**Search for a given band gap among crystals that contain silicon**

Which of 12 crystals that contain silicon has a band gap of 3.598 eV, within a tolerance of 0.200 eV? To answer this, the band gap is computed for each candidate in turn with PBE0 in VASP 6.6.1. The crystal structures used in these calculations had previously been relaxed with PBEsol. The following table lists the candidates together with their mean atomic mass, which is already known.

| candidate | structure | mean atomic mass (u) |
|---|---|---|
| Si2Ge | I4_1/amd | 42.9 |
| LiSi2N3 | Cmc2_1 | 17.5 |
| SiGe3O8 | Cmmm | 31.2 |
| Mg2Si | antifluorite | 25.6 |
| SiGeSn2O8 | Pmmm | 38.8 |
| Si2GeSnO8 | C2 | 31.3 |
| Ti3SiO8 | Immm | 25.0 |
| Si3GeO8 | Pmm2 | 23.7 |
| Si5Ge3 | Cm | 44.8 |
| SiO2 | P3_221 | 20.0 |
| Si3N4 | Fd-3m | 20.0 |
| SiGe | wurtzite | 50.4 |

Prior results for crystals that contain silicon suggest that the band gap is mostly smaller where the mean atomic mass is higher, and the search makes use of this relation. Starting with LiSi2N3, the calculated band gap amounts to 7.293 eV. Because this value is above the target, the next calculation concerns Si2GeSnO8, whose mean atomic mass is higher, at 31.3 u. It returns 6.034 eV. As the result is too high, Si2Ge is chosen next, its mean atomic mass of 42.9 u being higher. It produces 1.753 eV. According to a straight line through the two most recent results, the target corresponds to a mean atomic mass of about 37.9 u. The candidate closest to this value is SiGeSn2O8, with 38.8 u, and it produces 3.692 eV. The result matches the target of 3.598 eV, so this crystal is the one sought, found after four runs.